Calculations with PBE in GPAW were made, one candidate at a time, to find which of 11 crystals of space group Pn-3m had a band gap of 1.457 eV within 0.100 eV. Before these calculations, the structures had been relaxed with PBEsol. Each candidate's mean atomic mass, known beforehand, is given in the table below.

<table>
<tr><th>candidate</th><th>mean atomic mass (u)</th></tr>
<tr><td>In2S</td><td>87.2</td></tr>
<tr><td>Na2O</td><td>20.7</td></tr>
<tr><td>Ag2S</td><td>82.6</td></tr>
<tr><td>Hg2O</td><td>139.1</td></tr>
<tr><td>Cd3Bi2</td><td>151.0</td></tr>
<tr><td>Li2S</td><td>15.3</td></tr>
<tr><td>Cu2S</td><td>53.1</td></tr>
<tr><td>In2O</td><td>81.9</td></tr>
<tr><td>Hg3Bi2</td><td>203.9</td></tr>
<tr><td>Cu2O</td><td>47.7</td></tr>
<tr><td>Li2O</td><td>10.0</td></tr>
</table>

Earlier results for crystals of space group Pn-3m showed that those with a higher mean atomic mass mostly had a smaller band gap. This guided the choice of candidates.

1. The calculation for Hg2O, taken first, gave 0.000 eV.
2. This was too low, so a crystal with a lower mean atomic mass came next: Cu2S, whose mean atomic mass was 53.1 u. It gave 1.420 eV.

This crystal met the target within the tolerance, so the search ended here.